We look for the biaxial strain in the (0001) plane that brings the mean nearest-neighbour distance of Zr2HfN3 (P-3m1) to 2.2265 Å (tolerance 0.0010 Å), calculating with PBEsol in VASP 6.6.1. The available settings are -3, -2, -1 and 0 %, and no others.

The first run, at 0 %, gives 2.2512 Å. So far the result is too high. We know that stretching a crystal usually moves its atoms apart. That points to −1 %, which gives 2.2429 Å. A linear estimate from the last two points puts the target near −3.0 %. We run the closest available setting, −3 %, and get 2.2259 Å. That is within the tolerance, so the search stops here.